A longitudinal speed of sound of 8.2 km/s, within 0.2 km/s, is sought among 11 crystals that contain silicon. The longitudinal speed of sound of each candidate is obtained separately from a PBEsol calculation in VASP. The table below lists the volume per atom for each candidate, taken from earlier calculations.

| candidate | structure | volume per atom (Å³) |
|---|---|---|
| TaSiBi | P4/nmm | 19.161 |
| BaSi | Cmcm | 30.461 |
| ZrSi2GeO8 | P-1 | 9.354 |
| SrMgSi | P4/nmm | 25.186 |
| SiS2 | P3_221 | 20.984 |
| Ti4PdPt3Si4 | P-43m | 16.538 |
| Be2SiSnAs4 | I-4 | 20.358 |
| Al2Si2O7 | Fd-3m | 8.332 |
| ZrSi3Ge2N8 | C2 | 10.961 |
| Ca6SiSnO2 | Fm-3m | 21.079 |
| ZnCu2SiSe4 | I-42m | 20.814 |

For crystals that contain silicon, earlier calculations indicate that where the volume per atom is larger, the longitudinal speed of sound is mostly lower. This trend steers the search.

First to be calculated is BaSi, which comes out at 3.7 km/s.

The value is too low, which points to a smaller volume per atom. The next choice, Ti4PdPt3Si4 at 16.538 Å³, yields 5.7 km/s.

To bring the result up, a crystal with a smaller volume per atom is needed, and Al2Si2O7, with a volume per atom of 8.332 Å³, gives 10.0 km/s.

By a linear estimate from the last two results, the target corresponds to a volume per atom near 11.767 Å³. The closest remaining candidate is ZrSi3Ge2N8 (10.961 Å³), which yields 8.1 km/s.

This result lies within the tolerance, and the crystal is the one sought.